## Tuning the volume per atom of CdGeP2 (I-42d) by share of P replaced by As

The share of P replaced by As required for CdGeP2 (I-42d) to have a volume per atom of 25.243 Å³, within a tolerance of 0.100 Å³, is found through a series of r2SCAN calculations in the unnamed code. Runs can be carried out at 0, 25, 50, 75 and 100 %, and at no other setting.

The first run, at 0 %, gives 22.459 Å³.

The value from the first run, made at the end of the available range, is too low. The search accordingly moves to the settings that remain on one side, beginning with 25 %, which gives 23.122 Å³.

The last step did not go far enough, so 50 % follows, with a result of 23.811 Å³.

The value moved toward the target without reaching it, and the search continues further at 100 %, which gives 25.263 Å³.

The result therefore matches the target of 25.243 Å³ within the tolerance, and no further runs are needed.